Among 12 crystals of three elements, the aim is to find one with a density of 6.49 g/cm³, within 0.20 g/cm³. The density is calculated with MACE-MPA-0 in MACE 0.3.16, one candidate at a time. The mean atomic mass of each candidate needs no new calculation. It is given in the table below.

| candidate | mean atomic mass (u) |
|---|---|
| Si5Ge3Sn2 (R3m) | 59.6 |
| Mg3CO (Cmme) | 20.2 |
| SrMg2P2 (P-3m1) | 39.6 |
| Ni2SiGe (Heusler) | 54.5 |
| RbCuO (I4/mmm) | 55.0 |
| NaBiTe2 (Fdd2) | 121.8 |
| MoSi4C5 (P3m1) | 26.8 |
| Si2GeSn2 (R3m) | 73.2 |
| MgHfN2 (I-42d) | 57.7 |
| HfSi2O6 (C2/c) | 36.7 |
| ZrTi2O6 (C222) | 31.4 |
| Zn3Te2Se (P-3m1) | 88.4 |

Earlier work on crystals of three elements links the mean atomic mass to the density. Where the mean atomic mass is higher, the density is mostly higher as well. This guides the selection. For the first candidate, RbCuO, the density is 3.98 g/cm³. Too low a value calls for a higher mean atomic mass. The candidate Zn3Te2Se, with 88.4 u, is calculated next and gives 6.59 g/cm³. This crystal meets the target of 6.49 g/cm³ within the tolerance. Two runs were needed in total.